The question is which of 12 crystals that contain aluminium has a shear modulus of 20.64 GPa, within 3.00 GPa. Candidates were calculated one after another with MACE-MPA-0 using MACE.

Values of the volume per atom, obtained in earlier calculations, are available for all candidates and are listed below.

```
candidate,structure,volume per atom (Å³)
AlGaSe3,R-3c,22.7
TiAlNiRh,P4mm,13.5
Al3Sb2As,P3m1,27.6
Al2GaSbP2,P3m1,23.4
AlInSe3,R-3c,23.5
AlGaMo4C2,P-6m2,13.3
BaAl2P2,P6_3/mmc,24.3
TiAlRu,I4mm,14.8
Al2AsP,F-43m,21.9
AlInBAs3,P3m1,22.3
AlWMoC,P3m1,13.1
AlGaSe3,Cc,25.9
```

The selection was guided by earlier results for crystals that contain aluminium, in which a larger volume per atom is mostly accompanied by a lower shear modulus. The search was begun with TiAlNiRh, for which 55.08 GPa was obtained. As the value exceeded the target, Al2AsP, whose volume per atom is larger at 21.9 Å³, was calculated next and gave 38.55 GPa. Too high a result led to the choice of a crystal with a larger volume per atom, namely AlGaSe3 (Cc) (25.9 Å³), which yielded 20.62 GPa. The search was accordingly concluded, this crystal being the one that was looked for.